This section determines the share of Zn replaced by Ga at which LiZnP (half-Heusler) attains a lattice parameter a of 5.7395 Å, within 0.0040 Å, using PBEsol calculations carried out in Quantum ESPRESSO. Calculations are available at 0, 6.25, 12.5 and 25 % and at no other settings.

The first run, at 12.5 %, gives 5.6913 Å.

With only one value, and that one below the target, the direction of the next step is not yet known. A run at 25 % is therefore added, giving 5.7370 Å. With this result inside the tolerance, the search stops here, having taken two runs.